Search among crystals that contain titanium for a target formation energy

Search over 14 crystals that contain titanium for a formation energy of -1.752 eV/atom, to within 0.100 eV/atom. Calculations: r2SCAN in the unnamed plane-wave code, one crystal at a time. The candidates and their volumes per atom, known from earlier runs:

```
candidate           volume per atom (Å³)
ZrTiSi2Ge2 (F222)                  16.19
TiMoGe2 (P4mm)                     15.51
Ti2TaC2N (P-3m1)                   10.27
TiO2 (fluorite)                     9.18
BaNaTi2O6 (P4/mmm)                 12.17
TiNbC2 (P4/mmm)                    10.73
Ti3TaSi6Ge2 (C2)                   14.50
Ti2Pd (P4/nmm)                     16.25
TiNbAlC (P6_3mc)                   14.17
TiAl5 (P-3m1)                      16.17
TiNbSi (P-62m)                     15.84
Zr3Ti3C4 (P3m1)                    14.14
Ti2HgC2 (P4mm)                     16.94
TiW7 (Cmmm)                        15.92
```

Earlier results for crystals that contain titanium show that those with a larger volume per atom mostly have a higher formation energy. Used this to choose the next candidate.

Began with TiAl5 and got -0.083 eV/atom.

Result above target. Next candidate TiNbC2, whose volume per atom of 10.73 Å³ is smaller. It gives -0.900 eV/atom.

Since the last result is too high, tried TiO2 (a smaller volume per atom, 9.18 Å³) and got -3.048 eV/atom.

From a linear estimate the target should lie at a volume per atom of about 10.12 Å³. The nearest candidate still untried is Ti2TaC2N, at 10.27 Å³, which gives -1.282 eV/atom.

Nothing found after four runs. The results and the guiding rule place the wanted volume per atom between 9.18 Å³ and 10.27 Å³. No candidate left untried lies there. Nearest was Ti2TaC2N, with -1.282 eV/atom.